The goal is to find the pressure that brings the change in volume per atom of MgTa2O6 (P4_2/mnm) to −2.1 %, with a tolerance of 0.2 %. Each run is a PBEsol calculation in VASP. The settings you can choose from are 4, 8, 12 and 16 GPa, and nothing in between can be run.

The first run, at 8 GPa, gives −3.8 %.

We are below the target. To find out which direction helps, we run at 4 GPa as well, which gives −2.0 %. That is close enough to the target of −2.1 %, and we stop after two runs.